At what biaxial strain in the (0001) plane would the minimum direct gap of MgZn3O4 (P3m1) reach 1.447 eV, within 0.004 eV? Calculations with RPBE in SIESTA 5.4.2 were used to find out. The atomic positions and cells came from an earlier relaxation with PBEsol. Only a fixed set of settings was available for the simulations: -3.6, -2.4, -1.2 and 0 %.

The first run, at 0 %, gave 1.466 eV. An extreme setting opened the search and produced a value above the target. The next step therefore went the only way left, to −2.4 %, where the result was 1.421 eV. According to a linear estimate from the last two points, the target lay at about −1.0 %. The run at −1.2 %, the nearest setting, gave 1.446 eV. That was close enough to 1.447 eV, and the search ended after three runs.